This search goes through 13 crystals that contain germanium to find a density of states near the Fermi level of 0.54 states/eV per atom within 0.04 states/eV per atom. The calculations use PBEsol in GPAW, one candidate at a time.

For each candidate, the volume per atom has been calculated before. These values are summarised in the table that follows.

| candidate | structure | volume per atom (Å³) |
|---|---|---|
| Si2GeC | Cm | 15.06 |
| Ti6SiGe2 | P-62m | 15.69 |
| NiPd3Ge4 | Pm | 15.18 |
| CoMoGe | P-62m | 13.17 |
| GePbAs2 | R3m | 27.53 |
| Ti3NbSi3Ge | Pm | 14.87 |
| Ru2SiGe | Pmn2_1 | 13.90 |
| PdMoGe | P4/nmm | 15.57 |
| CaAl2Ge2 | P-3m1 | 21.30 |
| Ge3Sn | P2_1/m | 25.65 |
| Ti3WSi2Ge2 | Pm | 15.06 |
| CoWGe | P-62m | 13.19 |
| Co2PtGe6 | Immm | 15.69 |

Among crystals that contain germanium, a larger volume per atom mostly goes with a lower density of states near the Fermi level. This is known from earlier results. We use it to choose the next candidate.

Starting with Ru2SiGe, the result is 0.70 states/eV per atom. Too high a result calls for a larger volume per atom. The candidate Ti6SiGe2, at 15.69 Å³, gives 0.55 states/eV per atom. The result agrees with the target of 0.54 states/eV per atom within the tolerance. This crystal is the one looked for.